Target: a minimum direct gap of 1.914 eV for Zr2SnPbO6 (Pmm2), to within 0.006 eV. Variable: strain along [010] under uniaxial stress. Calculations: PBE, Quantum ESPRESSO. Calculations are available only at -0.75, 0, +0.75 and +1.5 %.

An initial calculation at 0 % gives 1.927 eV. The value exceeds the target. One run does not show which way to go, so the next is at +1.5 %, giving 1.862 eV.

With the target between the values at 0 % and +1.5 %, the next setting is +0.75 %, giving 1.897 eV. Between the adjacent settings 0 % and +0.75 % the result passes the target 1.914 eV, but neither value is within the tolerance. The nearest result belongs to 0 % and is 1.927 eV. Interpolating linearly, the target would be reached at about +0.33 %.